## Identifying a crystal with the target electron affinity among films that contain arsenic

The aim is to find, among 12 films that contain arsenic, a crystal whose electron affinity is within 0.030 eV of 3.960 eV. Each candidate is calculated in turn with PBE in GPAW. Prior to these calculations, the structures were relaxed with PBEsol.

Values of band gap for all candidates, taken from earlier calculations, are as follows.

| candidate | crystal structure | film | band gap (eV) |
|---|---|---|---|
| CdSnAs2(110) | I-42d | 4.3 Å | 1.08 |
| GaTlAsP(11-20) | P3m1 | 6.1 Å | 0.49 |
| SrZn2SbAs(11-20) | P3m1 | 4.3 Å | 1.47 |
| Ga3As2P(10-10) | – | 10 Å, P at the surface | 1.22 |
| BAsO4(100) | I-4 | 4.5 Å | 2.84 |
| MgSiAs2(11-20) | – | 10 Å, As at the surface | 0.43 |
| In2AsP(11-20) | P3m1 | 8.4 Å | 1.32 |
| Al3Sb2As(11-20) | P3m1 | 10.6 Å | 0.57 |
| AlGaSbAs(11-20) | P3m1 | 8.3 Å | 1.03 |
| Al2InAsP2(100) | Imm2 | 8.0 Å | 1.33 |
| Ga2InAsP2(010) | Imm2 | 18.0 Å | 0.63 |
| GaAs(110) | zinc blende | 16.0 Å | 0.93 |

Among films that contain arsenic, a larger band gap has mostly gone with a smaller electron affinity in earlier results. The choice is guided by this.

The first candidate, In2AsP(11-20), gives 3.905 eV.

Since the result is too low, we turn to a smaller band gap and take Ga3As2P(10-10) (1.22 eV). It gives 3.956 eV.

This crystal matches the target of 3.960 eV within tolerance and is the one sought, found after two runs.